# A crystal with a chosen maximum zone-centre phonon frequency without LO shift among crystals of space group P2/m

To find, among 10 crystals of space group P2/m, the one with a maximum zone-centre phonon frequency without LO shift of 427 cm⁻¹, within 9 cm⁻¹, I calculated the candidates one by one using LDA in the unnamed code. For each candidate, the volume per atom is known from earlier calculations. Here they are:

| candidate | volume per atom (Å³) |
|---|---|
| GePb3 | 26.939 |
| FeRuSe4 | 16.599 |
| Al5Ag | 15.852 |
| FeRuTe4 | 21.040 |
| CoNi2RuSi8 | 12.995 |
| LiAg2 | 15.004 |
| CoPdTe4 | 22.262 |
| MnRhP4 | 13.224 |
| FeRuS4 | 13.770 |
| NbPtSe2S2 | 19.908 |

In earlier results for crystals of space group P2/m, the ones with a larger volume per atom mostly have a lower maximum zone-centre phonon frequency without LO shift, so I picked candidates with that in mind.

My first choice was FeRuSe4, and its maximum zone-centre phonon frequency without LO shift turned out to be 317 cm⁻¹. That is too low, so next I took a crystal with a smaller volume per atom: CoNi2RuSi8, whose volume per atom is 12.995 Å³. It gave 421 cm⁻¹. That makes this crystal the one being looked for, and the search stops here.